**Finding the share of Te replaced by S that gives ZnTe (zinc blende) a chosen volume per atom**

Calculations with PBE in VASP 6.6.1 are used to find out at which share of Te replaced by S the volume per atom of ZnTe (zinc blende) equals 22.62 Å³, within 0.50 Å³. Only the following settings are available for runs: 0, 25, 50, 75 and 100 %.

We begin at 100 % and obtain 20.18 Å³.

An initial calculation at the limit of the range gave a value below the target. Only settings in one direction are therefore left, and 75 % follows with 22.35 Å³. We have reached the target of 22.62 Å³ within the tolerance, which ends the search.